For MnNi (CsCl type), which shear strain between [001] and [110] gives a mean nearest-neighbour distance of 2.440 Å, within 0.003 Å? I find out by running MEAM calculations in LAMMPS. Keep in mind that the calculations cover just 0, +1.5, +3 and +4.5 %. Values in between were not computed.

Starting at 0 %, I obtain 2.476 Å. My first run already used a setting at one end of the range, and its value came out too high. That leaves only settings on one side, so I try +1.5 % next. It gives 2.458 Å. The linear estimate from the last two runs is about +3.0 %. I use +3 %, the nearest available setting, which gives 2.441 Å. The result lies within the tolerance, so I am done after three runs.